**Setting the minimum optical phonon frequency of Sn (P6_3/mmc) by biaxial strain in the (11-20) plane**

The goal is the biaxial strain in the (11-20) plane at which Sn (P6_3/mmc) has a minimum optical phonon frequency of 25.60 cm⁻¹, to within 0.80 cm⁻¹. Each run uses PBEsol in VASP. Calculations can be done for -3, -2, -1 and 0 % and for no other setting.

A first calculation at 0 % gives 29.95 cm⁻¹. The value from the first run is too high. That run used an extreme setting, so every remaining setting lies on one side. We try -2 % next and get 20.87 cm⁻¹.

By a linear estimate, the target lies at about -1.0 %. The closest available setting is -1 %, and it gives 25.68 cm⁻¹. Close enough to the target of 25.60 cm⁻¹. The search ends after three runs.